Here the search runs over crystals, not settings: 8 crystals of three elements, each calculated in turn with r2SCAN in VASP, until one has a longitudinal speed of sound of 5.4 km/s within 0.1 km/s. For guidance we use the mean atomic mass, which is known for all candidates:

\begin{tabular}{lrr}
\hline
candidate & structure & mean atomic mass (u) \\
\hline
Y3TlC & Pm-3m & 96.62 \\
AlIn3P4 & P-43m & 61.92 \\
Si3Ge4Sn & P-43m & 61.69 \\
B4SbP3 & Amm2 & 32.24 \\
SnPbO3 & R-3 & 74.78 \\
AlIn2As3 & I-4m2 & 80.23 \\
Al2InAs3 & Imm2 & 65.59 \\
MgCdO2 & P4/mmm & 42.18 \\
\hline
\end{tabular}

In earlier results for crystals of three elements, the longitudinal speed of sound mostly falls as the mean atomic mass rises, so a higher mean atomic mass points to a lower longitudinal speed of sound. This guides our choice.

We start with MgCdO2. Its longitudinal speed of sound comes out as 6.5 km/s.

This lies above the target. A crystal with a higher mean atomic mass comes next, namely Si3Ge4Sn (61.69 u), and the result is 5.8 km/s.

From the last two results, a linear estimate gives a mean atomic mass of about 72.84 u. We take SnPbO3, the nearest remaining crystal at 74.78 u, and get 3.0 km/s.

A linear estimate from the last two results points to a mean atomic mass near 63.56 u. The closest remaining candidate is AlIn3P4, at 61.92 u, which gives 5.4 km/s.

So this is the crystal we wanted, found after four runs.